**Finding the strain along [111] under uniaxial stress that gives TaFePb2O6 (Fm-3m) a desired density**

The question addressed here is at which strain along [111] under uniaxial stress the density of TaFePb2O6 (Fm-3m) reaches 9.64 g/cm³, within 0.01 g/cm³, and it is answered by r2SCAN calculations in the unnamed plane-wave code. Calculations are available only at 0, +1, +2 and +3 %, so the answer can be given only in terms of these settings.

The first run, at 0 %, gives 9.69 g/cm³. It is established that stretching a crystal usually lowers its density. As the value found up to this point is too high, the search continued at +2 %, where the calculation gave 9.61 g/cm³. A linear estimate from the two latest runs gives about +1.2 % for the target, and the nearest available setting, +1 %, produces 9.65 g/cm³. With this value inside the tolerance, the search is complete, having taken three runs in total.